# The Young's modulus of crystals of four elements and the search for a match

The task is to find which of 16 crystals of four elements has a Young's modulus of 71 GPa, give or take 8 GPa. Each candidate is calculated in turn with SevenNet-l3i5, using SevenNet.

Here is the volume per atom for each candidate, as found in earlier calculations.

| candidate | structure | volume per atom (Å³) |
|---|---|---|
| Ba2ZrTiO6 | Fm-3m | 14.200 |
| SiGe2SnO8 | Immm | 10.006 |
| MnAlCoCu | P4mm | 12.223 |
| Hf2TiRuO8 | P2 | 11.529 |
| Al4SbAs2P | P3m1 | 24.396 |
| YSc4AlN6 | C2 | 11.693 |
| TaNb5Al4Mo6 | C2 | 16.503 |
| HfGeSn2O8 | P-1 | 11.907 |
| Ba2HfVO6 | P4/mmm | 13.963 |
| HfFeNiSi2 | Cccm | 13.650 |
| MgZnGeO4 | Imma | 10.604 |
| TiTaNbN3 | I4mm | 10.502 |
| Sr4ZrHfO8 | P2/m | 15.290 |
| Hf3Co3Si2Ge | P-6 | 14.690 |
| Ca3TiP2C | P-6m2 | 21.792 |
| Hf3Nb3Al2C4 | P3m1 | 14.485 |

Previous results for crystals of four elements point to a pattern. Those with a larger volume per atom tend to have a lower Young's modulus, and this pattern steers the search.

1. We start with MnAlCoCu. Its Young's modulus is 147 GPa.
2. Too high, so we move to a larger volume per atom. The choice is TaNb5Al4Mo6, whose volume per atom is 16.503 Å³, and its result is 194 GPa.
3. With TaNb5Al4Mo6, the value went the wrong way despite the rule of thumb. Clearly the volume per atom is not the only factor, and the search continues. To bring the value down toward the target, we take Al4SbAs2P, with a larger volume per atom of 24.396 Å³. Its result is 76 GPa.

The target of 71 GPa has now been reached closely enough, and this crystal ends the search after three runs.